The target here is a volume per atom of 23.99 Å³ for SiSn (zinc blende), accepted within 0.30 Å³. Runs at different values of the share of Sn replaced by Ge are calculated with PBEsol in VASP 6.6.1 until one meets it. Only the settings 0, 25, 50, 75 and 100 % can be computed.

The search starts at 100 %, where the result is 21.24 Å³. The first run used the setting at one end of the available range, and its result was too low. Only settings on one side of it remain, so the next run uses 50 %, which gives 24.01 Å³. This value matches 23.99 Å³ within the tolerance, which ends the search. Interpolating the results gives about 50.4 % as the setting where exactly 23.99 Å³ would be reached.